The aim was to find, among 11 crystals of space group P6_3/mmc, one whose volume per atom is 8.6 Å³ to within 0.6 Å³, calculating candidates one after another with PBEsol+D3(BJ) in the unnamed code.

For each candidate the mean atomic mass was known beforehand, as the table shows.

| candidate | mean atomic mass (u) |
|---|---|
| In2Sb | 117 |
| MoTe2 | 117 |
| Rh | 103 |
| MoS2 | 53 |
| WSe2 | 114 |
| Cu | 64 |
| WS2 | 83 |
| BN | 12 |
| Al | 27 |
| C | 12 |
| Ge | 73 |

Among crystals of space group P6_3/mmc, a higher mean atomic mass has mostly gone with a larger volume per atom in earlier results, and this guides which candidate to try.

1. The search began with Ge, with a result of 22.2 Å³.
2. The value is above the target, and the next candidate therefore has a lower mean atomic mass. For BN, with 12 u, the result is 8.7 Å³.

With this the target of 8.6 Å³ is met within the tolerance, and this crystal is the answer.